CdSe (zinc blende): dependence of the band gap on share of Se replaced by S

Target: a band gap of 1.01 eV (tolerance 0.03 eV) for CdSe (zinc blende), adjusted through the share of Se replaced by S. Method: PBEsol, VASP 6.6.1. The computed settings are restricted to 0, 25, 50, 75 and 100 %.

The first run, at 25 %, gives 0.58 eV. This is below the target. A single run does not show which direction to take, so a second run was made at 50 %, giving 0.68 eV. The target has not yet been reached in this direction. A run further on, at 75 %, gives 0.84 eV. The value approached the target but did not reach it. The next run, at 100 %, yields 1.01 eV. This meets the target within the tolerance, so the search terminates.